At which share of S replaced by Se does the formation energy of Cu3AsS4 (P-43m) reach -0.206 eV/atom, within 0.003 eV/atom? Calculations with PET-OMat-S in UPET answer this. Runs could be performed at 0, 25, 50, 75 and 100 % and at no other settings.

To begin with, a run at 50 % gives -0.171 eV/atom. Since the value is too high and a single run gives no direction, a second one follows at 0 %, yielding -0.205 eV/atom. That result is within the tolerance, and no further runs were needed.